The task is set for InSe (C2/m). At which number of layers does its minimum direct gap come to 1.436 eV, within 0.030 eV? Calculations with PBE+D3(BJ) in VASP are used to answer this. Runs are possible only at 1, 2, 3 and 4 layers.

The starting point is 2 layers. There, 1.630 eV is found. This result is too high. To find the direction, a second run is needed. At 3 layers, it gives 1.423 eV. The target of 1.436 eV is met at 3 layers, with 1.423 eV. All together, two runs were needed.